**Matching a target minimum direct gap among crystals of space group R3**

The aim is to find, among 11 crystals of space group R3, one with a minimum direct gap of 2.98 eV, to within 0.08 eV. Candidates are calculated one after another with PBE, using the unnamed plane-wave code.

The mean atomic mass of each candidate is already known and is listed below.

| candidate | mean atomic mass (u) |
|---|---|
| ZnSn5Se6 | 94.4 |
| HfTiAlCuO6 | 41.3 |
| LiNbSbHO6 | 31.9 |
| ScAlIn2O6 | 39.8 |
| ZnCd5Se6 | 91.8 |
| ScAlBi2O6 | 58.6 |
| Al3GaIn4O12 | 40.1 |
| Al3GaIn4S12 | 49.7 |
| NiSbO3 | 45.7 |
| LuScAlBiO6 | 55.2 |
| ScAl2BiO6 | 40.4 |

Among crystals of space group R3, a higher mean atomic mass has mostly gone with a smaller minimum direct gap in earlier results. The search uses this to pick candidates. The search begins with Al3GaIn4S12, whose minimum direct gap is 1.06 eV. Too low, so a lower mean atomic mass is wanted next. ScAlIn2O6, with 39.8 u, gives 2.82 eV. The result is too low. We move to a crystal with a lower mean atomic mass, LiNbSbHO6 (31.9 u), which gives 2.93 eV. Since this lies within the tolerance, the search ends with this crystal.